**Screening crystals that contain indium by band gap**

The task is to find, among 16 crystals that contain indium, a crystal with a band gap of 1.223 eV, to within 0.070 eV. Each candidate is calculated separately with LDA in Quantum ESPRESSO 7.5. A different method, PBEsol, was used to relax the structures first. The table below gives the mean atomic mass of each candidate, which is known in advance.

```
candidate  structure  mean atomic mass (u)
Zn2InCuS4      I-42m                  54.7
ZnInPS           R3m                  60.8
YAlIn2N4          Pm                  50.2
AlIn3P4         Pmm2                  61.9
InSe            Pnnm                  96.9
AlIn3P4         Pmmm                  61.9
GaInAs2          R3m                  83.6
AlInAs2        P-4m2                  72.9
ScAl2InN4       P2/m                  33.7
LiInO         P4/mmm                  45.9
AlGaIn4P6         P1                  61.8
ScGaInN3        P3m1                  45.3
AlIn5N6           Cm                  57.1
Al2GaInN4      P-42m                  36.8
In2NiAg         P3m1                  99.1
GaInS2        Pmn2_1                  62.2
```

Earlier results for crystals that contain indium show that those with a higher mean atomic mass mostly have a smaller band gap. We use this to guide the choice.

The first candidate is In2NiAg, which gives 0.000 eV. We are below the target, so the next crystal should have a lower mean atomic mass. GaInS2 fits, with 62.2 u, and gives 1.196 eV. This crystal meets the target of 1.223 eV. The search took two runs.